### Determination of the shear strain between [100] and [001] at which BaHf2PbO6 (P4/mmm) attains a target band gap

The shear strain between [100] and [001] at which the band gap of BaHf2PbO6 (P4/mmm) reaches 3.927 eV, within 0.007 eV, was sought by calculations at the r2SCAN level with VASP. Calculations can be performed only at the following settings: 0, +1.8, +3.6 and +5.4 %.

The first run, at 0 %, gave 3.949 eV. A value above the target was obtained in the first run, which used a setting at one end of the range. The search is therefore continued on the one remaining side, with +3.6 %. The result is 3.873 eV.

A linear estimate from the two most recent runs gives about +1.0 %. Since +1.8 % is the nearest available setting, it was used. The result was 3.931 eV. The tolerance is met, and the search is concluded with three runs in total.